Pressure as a control on the elastic constant C11 of NiSi2 (fluorite)

At which pressure does the elastic constant C11 of NiSi2 (fluorite) come to 261 GPa, within 3 GPa? We answer this with PET-OMAD-S calculations in UPET 0.3.1. Runs are available at 0, 4, 8, 12 and 16 GPa and at no other setting.

The search begins at 12 GPa, which gives 268 GPa. The result is too high. One point does not fix the direction, so we test 4 GPa, which yields 236 GPa. The target lies between the results at 4 GPa and 12 GPa, so we run at 8 GPa, between them. It gives 252 GPa. Between 8 GPa and 12 GPa, two adjacent settings, the result passes through 261 GPa. Neither setting comes within the tolerance, and the search ends here. 12 GPa lies closest with 268 GPa. A straight line through both results meets the target at about 10.2 GPa.